## Choosing the pressure that gives KLiTe2 (P6_3/mmc) a target mean nearest-neighbour distance

We search for the pressure that gives KLiTe2 (P6_3/mmc) a mean nearest-neighbour distance of 2.944 Å within 0.007 Å. The mean nearest-neighbour distance is calculated with r2SCAN in GPAW. Only the settings 0, 1.5, 3 and 6 GPa are available for calculation.

Starting at 0 GPa, the result is 3.034 Å.

The search has so far given a value that is too high. We used the fact that pressure usually brings the atoms closer together to choose the next setting. That setting is 3 GPa. The result is 2.946 Å. This result matches the target of 2.944 Å within the tolerance. The search ends here, after two runs.